At which biaxial strain in its plane does the mean nearest-neighbour distance of WMo2S6 (single layer) reach 2.413 Å, within 0.002 Å? Calculations with Stillinger-Weber in LAMMPS 22 Jul 2025 answer this. Calculations can be done for 0, +1.2, +2.4 and +3.6 % and for no other setting.

The search begins with a run at +1.2 %, which gives 2.397 Å.

So far the result is too low. Since stretching a crystal usually moves its atoms apart, the next run uses +2.4 %. The result is 2.412 Å.

This falls within the tolerance of the target value, 2.413 Å. The search ends after two runs.